**Which of the crystals that contain germanium meets a target density?**

Which of 13 crystals that contain germanium has a density of 7.103 g/cm³, within 0.100 g/cm³? To answer this, the density is calculated candidate by candidate at the rev-vdW-DF2 level using VASP 6.6.1. The candidates and their known values of the mean atomic mass are given in the following table.

```
candidate	mean atomic mass (u)
Ge2Sb4Te7Se (Pm)	115
Ta3Ge2Sn3C4 (P3m1)	91
Ge5Sn3Se8 (Cm)	84
HgGe2SnTe5 (P3m1)	123
Si3GeC6 (R3m)	23
ZnSiGe2O5 (P3m1)	35
GeBi2Te4 (I-4m2)	143
Ge2BiSbTe5 (P3m1)	124
Ge4TeSe3 (P2_1/m)	82
GeSn3Te8 (P2/m)	121
PtGe2Se2S4 (P-3m1)	70
Ge4Te4SeS3 (P3m1)	81
CdGeSe2 (I4/mcm)	86
```

Among crystals that contain germanium, previous calculations show that a higher mean atomic mass generally accompanies a higher density. The selection is informed by this correlation.

Ge4TeSe3 is calculated first and gives 5.512 g/cm³. With the value too low, a higher mean atomic mass is sought, and Ge2BiSbTe5 (124 u) is selected. It returns 6.702 g/cm³. Joining the two most recent results with a straight line indicates a mean atomic mass of roughly 138 u. GeBi2Te4, at 143 u, is the closest remaining choice and returns 7.087 g/cm³. The result agrees with 7.103 g/cm³ within the tolerance, so this crystal is the one sought.